Setting the density of states near the Fermi level of VSi2 (P6_422) by adjusting the thickness of a film with (0001) faces

This search targets a density of states near the Fermi level of 0.97 states/eV per atom (within 0.01 states/eV per atom) for VSi2 (P6_422) by varying the thickness of a film with (0001) faces. All runs use rVV10 in VASP 6.6.1. The structures used here had been relaxed beforehand with PBEsol, a different method. For this question I was limited to 6.3, 8.4, 10.5 and 12.6 Å.

The initial run at 10.5 Å gives a value of 0.90 states/eV per atom. The value so far falls short of the target. To find the right direction, I make a second run at 12.6 Å and find 0.83 states/eV per atom. The change moved away from the target. I therefore try 8.4 Å, on the opposite side, and obtain 0.97 states/eV per atom. This is close enough to 0.97 states/eV per atom to meet the tolerance, and I stopped there.

Below, the runs appear in the order of their execution.

```
thickness (Å)  DOS within 0.2 eV of the Fermi level (states/eV per atom)
10.5                                                                0.90
12.6                                                                0.83
8.4                                                                 0.97
```